## A crystal with the wanted formation energy among crystals of space group Pc

This entry follows a search through 10 crystals of space group Pc for a formation energy of -0.4782 eV/atom, within 0.0900 eV/atom. Each candidate is calculated in turn with PBE, using SIESTA. Earlier calculations give the volume per atom of each candidate, listed below.

```
candidate,volume per atom (Å³)
Zn2GeSnN4,12.997
HfVO4,10.800
NbVO4,11.225
HfMoO4,11.192
MgCdHg2Te4,36.292
Zn2SiGeN4,11.236
ReMoN2O2,10.160
Na2ZnSiO4,12.979
Na2MgSiO4,13.165
HfWO4,11.208
```

For crystals of space group Pc, earlier results point to a rule: a larger volume per atom usually means a higher formation energy. That guides the choice of candidates.

A first calculation for Zn2SiGeN4 gives a formation energy of -0.5817 eV/atom. The result is below the target, so the next candidate should have a larger volume per atom. Na2ZnSiO4, with 12.979 Å³, comes out at -2.2170 eV/atom. That went the wrong way: Na2ZnSiO4 is further from the target, which shows that the volume per atom doesn't decide everything. We carry on. Since that is too low, we pick MgCdHg2Te4, whose volume per atom is larger at 36.292 Å³. Its result is -0.4297 eV/atom. That fits, so the search stops with this crystal.